# Tuning the band gap of WSeS (single layer) through the strain along a shortest lattice vector under uniaxial stress

To find the strain along a shortest lattice vector under uniaxial stress at which WSeS (single layer) attains a band gap of 1.79 eV, within 0.01 eV, we performed a series of vdW-DF-C09 calculations with SIESTA. Since runs are possible only at 0, +1, +2 and +4 %, the answer is restricted to these values.

At 0 %, the initial run gives 1.85 eV. With the first run at the edge of the range giving too high a value, the search could continue in one direction only, and the run at +1 % then gave 1.79 eV. The result is thus within the tolerance, and the search concluded after two runs in total.